Finding the biaxial strain in the (001) plane that gives FeCoNi (Imm2) a chosen density of states near the Fermi level

Here the biaxial strain in the (001) plane serves as the setting to be tuned. The goal is a density of states near the Fermi level of 1.231 states/eV per atom for FeCoNi (Imm2), within 0.005 states/eV per atom, as calculated with PBE in VASP. Only the settings 0, +1, +2 and +3 % are accessible in the calculations.

Starting at 0 %, the calculation returns 1.133 states/eV per atom.

The first run was made at an extreme setting. Its result was too low. This left only the settings on one side as candidates. The next choice was +1 %, which gave 1.162 states/eV per atom.

Following a straight line through the two latest results, the target should lie near +3.4 %. The run is made at +3 % and yields 1.234 states/eV per atom.

This value is within the tolerance. The search ends after three runs.